Searching crystals that contain aluminium for a wanted Young's modulus

Take 10 crystals that contain aluminium. We look for a Young's modulus of 270 GPa, with a tolerance of 8 GPa. We calculate one crystal after another with PET-OMAD-S+D3(BJ) in UPET.

First, the known values. Earlier calculations give each candidate's mean nearest-neighbour distance, as listed here.

```
candidate   structure  mean nearest-neighbour distance (Å)
AlGa2P3          P3m1                                 2.34
Al3Se2S            Cm                                 2.37
AlGaIn4N6        P3m1                                 2.02
AlGaIn4N6          Pc                                 2.01
AlGa3InN5          Cm                                 1.98
ScAl4InN6          Cm                                 1.91
AlInAsP          Pmm2                                 2.43
Al3InAs2N2         C2                                 2.07
GaAlN2          P-4m2                                 1.90
Sc3AlN4         Pm-3m                                 2.18
```

Earlier results for crystals that contain aluminium show a trend. Those with a larger mean nearest-neighbour distance mostly have a lower Young's modulus. We use this to guide the choice.

The search begins with Al3InAs2N2. Its Young's modulus is 137 GPa. That is too low. So we want a crystal whose mean nearest-neighbour distance is smaller. We take GaAlN2, with a mean nearest-neighbour distance of 1.90 Å. It gives 270 GPa. This is close enough to 270 GPa. So this crystal is the one we wanted.